For Ni3Sn2Bi2 (C2/m), a mean nearest-neighbour distance of 2.6163 Å is wanted, within 0.0020 Å. The biaxial strain in the (001) plane that gives it is found from LDA calculations in SIESTA. The runs are limited to -1.5, -0.75, 0, +0.75 and +1.5 %.

The search is started at 0 %. The result is 2.6029 Å. +1.5 % is chosen next. The reason is that the current value is too low and stretching a crystal usually moves its atoms apart. The run at +1.5 % gives 2.6169 Å.

This lies within the tolerance of the target. The search is finished after two runs. An interpolation between the runs places exactly 2.6163 Å at about +1.436 %.